# Control of lattice parameter a in ZnPbTe2 (I4/mcm) by pressure

For ZnPbTe2 (I4/mcm), the pressure is sought at which the lattice parameter a equals 7.9686 Å to within 0.0200 Å. Each run uses CHGNet 0.3.0 in the chgnet package. Calculations are available only at 0, 2, 4 and 8 GPa.

The search begins at 0 GPa, with a result of 8.1125 Å. The value so far is too high. Since pressure usually shortens the lattice parameters, the next setting is 2 GPa, which gives 7.9555 Å. This meets the target of 7.9686 Å within the tolerance, and no further runs are needed. Interpolating between the runs gives about 1.83 GPa for exactly 7.9686 Å.